The task was to find which of 10 crystals of three elements has a band gap of 5.136 eV, within 0.200 eV. The band gap was calculated for one candidate at a time with BLYP in Quantum ESPRESSO 7.5.

The formation energy of each candidate was already known from earlier calculations and is listed below.

| candidate | structure | formation energy (eV/atom) |
|---|---|---|
| Mg3PbF8 | Pm-3m | −3.1296 |
| CaOsS3 | cubic perovskite | −0.3899 |
| Ca3PbF8 | Pm-3m | −3.6438 |
| TiMoN2 | Pmm2 | −0.9917 |
| Ti2PtSi2 | P4/mbm | −0.7117 |
| Sr3PbF8 | Pm-3m | −3.6660 |
| Ba3PbF8 | Pm-3m | −3.6072 |
| YSc2N3 | I4/mmm | −1.8336 |
| Li2TiAl | Heusler | −0.0001 |
| TiWN2 | Pmm2 | −0.9420 |

Among crystals of three elements, earlier data showed formation energy and band gap mostly moving in opposite directions: a higher formation energy usually meant a smaller band gap. Candidates were picked accordingly.

1. The initial candidate, Ti2PtSi2, yielded a band gap of 0.000 eV.
2. Since the value fell short of the target, Ca3PbF8 was chosen for its lower formation energy of −3.6438 eV/atom. The result was 5.169 eV.

The requirement was met, and no further crystals were examined.